**Search among point defects in crystals that contain sulfur for a target change in volume per atom**

Of 11 point defects in crystals that contain sulfur, which reaches a change in volume per atom of 9.515 %, within 0.100 %? Calculations with rVV10 in VASP answer this, one candidate at a time.

Values of the distance to the site's neighbours, taken from earlier calculations, are listed for all candidates.

```json
[
  {"candidate": "Sb2S3", "crystal structure": "Pnma", "defect": "Pb-doped, cell of 40 atoms", "mean distance to neighbours (Å)": 2.88},
  {"candidate": "GaTlSeS", "crystal structure": "P-6m2", "defect": "Pb-doped, cell of 32 atoms", "mean distance to neighbours (Å)": 3.02},
  {"candidate": "MoSnS4", "crystal structure": "P-6m2", "defect": "6.25% Cl", "mean distance to neighbours (Å)": 2.84},
  {"candidate": "SnS2", "crystal structure": "P6_3mc", "defect": "5.56% Se", "mean distance to neighbours (Å)": 2.60},
  {"candidate": "Mo2TeSeS2", "crystal structure": "P3m1", "defect": "Sb-doped, cell of 36 atoms", "mean distance to neighbours (Å)": 2.70},
  {"candidate": "Zr2TeSe2S", "crystal structure": "P3m1", "defect": "Ta-doped, cell of 24 atoms", "mean distance to neighbours (Å)": 2.67},
  {"candidate": "TiMoSe2S2", "crystal structure": "P3m1", "defect": "As-doped, cell of 24 atoms", "mean distance to neighbours (Å)": 2.58},
  {"candidate": "GaS", "crystal structure": "R-3m", "defect": "7.14% Al", "mean distance to neighbours (Å)": 2.36},
  {"candidate": "Bi2S2O", "crystal structure": "P4/nmm", "defect": "25% Te", "mean distance to neighbours (Å)": 3.12},
  {"candidate": "Ge4SnTe4S", "crystal structure": "R3m", "defect": "Bi-doped, cell of 30 atoms", "mean distance to neighbours (Å)": 2.89},
  {"candidate": "WMoTe2S2", "crystal structure": "P3m1", "defect": "25% As", "mean distance to neighbours (Å)": 2.58}
]
```

Among point defects in crystals that contain sulfur, those with a larger distance to the site's neighbours have mostly had a larger change in volume per atom in earlier results, and the search uses this.

For GaS with 7.14% Al, the first candidate, the change in volume per atom is -0.053 %. The value lies below the target, so Bi2S2O with 25% Te is chosen for its larger distance to the site's neighbours, 3.12 Å. It yields 9.489 %. This meets the target within the tolerance, so the search ends here with this crystal.